This search goes through 12 crystals that contain manganese to find one with a Fermi velocity of 2.8 ×10⁵ m/s within 0.1 ×10⁵ m/s. The calculations use PBEsol in SIESTA 5.4.2, one crystal at a time. Earlier calculations provide the volume per atom for every candidate, as summarised below.

```
candidate	structure	volume per atom (Å³)
Mn2PdPt	C2/m	14.47
LaMnCu2	P4/mmm	17.04
MnPb	CsCl type	21.21
MnRu	CsCl type	12.93
Mn2HN	R-3m	7.36
LaMnZn2	P4/mmm	18.09
MnAg3	Cmmm	16.19
MnN	zinc blende	9.37
MnFeNi	P3m1	10.19
MnFeNiPd	Pmmm	12.42
LaMnAu2	P4/mmm	20.11
MnO2	fluorite	8.77
```

Earlier results for crystals that contain manganese show that those with a larger volume per atom mostly have a higher Fermi velocity. This guides the choice of the next candidate. A first calculation, for MnN, yields 1.5 ×10⁵ m/s. Since the value is too low, the next candidate is Mn2PdPt, with a larger volume per atom of 14.47 Å³. Its result is 3.9 ×10⁵ m/s. A straight line through the last two results places the target at a volume per atom of about 12.13 Å³. The closest remaining candidate is MnFeNiPd (12.42 Å³), which gives 3.2 ×10⁵ m/s. From a linear estimate through the last two results, the target lies near a volume per atom of 11.25 Å³. The closest remaining candidate is MnFeNi, at 10.19 Å³, which gives 2.8 ×10⁵ m/s. This is the crystal that was looked for, so the search ends here.